Which of 8 crystals of space group R3m has a minimum direct gap of 5.40 eV, within 0.10 eV? We calculate the minimum direct gap with TASK in VASP, one candidate at a time. The crystal structures had been relaxed with HSE06+D3 before these calculations.

The table below lists the mean atomic mass of each candidate, which is already known.

```
candidate	mean atomic mass (u)
MoSe2	85
CSO	20
CuCN	30
AgCN	45
MoS2	53
SeCO	36
InSe	97
AuCN	74
```

Earlier results tell us something useful here: among crystals of space group R3m, the minimum direct gap is mostly smaller when the mean atomic mass is higher. The choice of candidates follows this trend. First we calculate AgCN and obtain 4.98 eV. The result is below the target. We therefore pick a crystal with a lower mean atomic mass, SeCO (36 u), and get 5.39 eV. That is close enough to the target of 5.40 eV, so the search ends with this crystal after two runs.